### Biaxial strain in the (001) plane required for a given volume per atom of MnFeCoNi5 (Pmm2)

For MnFeCoNi5 (Pmm2), the biaxial strain in the (001) plane is varied until the volume per atom equals 10.739 Å³ within 0.006 Å³. Each run uses PBEsol in VASP. Runs are possible only at the following settings: -0.5, 0, +0.5 and +1 %.

The search starts at 0 %, which gives 10.698 Å³. The current value is too low. Since stretching a crystal usually gives it more volume, the next run moves to +0.5 %, which gives 10.741 Å³. With this result inside the tolerance of the target, the search is complete.